### The strain along [0001] under uniaxial stress at which NiPt (WC type) reaches the wanted mean nearest-neighbour distance

In this part we want to find the strain along [0001] under uniaxial stress at which the mean nearest-neighbour distance of NiPt (WC type) reaches 2.636 Å, within 0.003 Å. To answer this we ran calculations with PBEsol in Quantum ESPRESSO. The calculations could be done at 0, +1.2, +2.4 and +3.6 % only.

The first run, at 0 %, gives 2.603 Å. Since stretching a crystal usually moves its atoms apart and our value was too low, it made sense to try +1.2 % next. That run gave 2.620 Å. A linear estimate based on the last two runs gives about +2.3 %. We ran +2.4 %, as close to that as possible, and obtained 2.637 Å. That lies within the tolerance of the target, so no more runs are needed.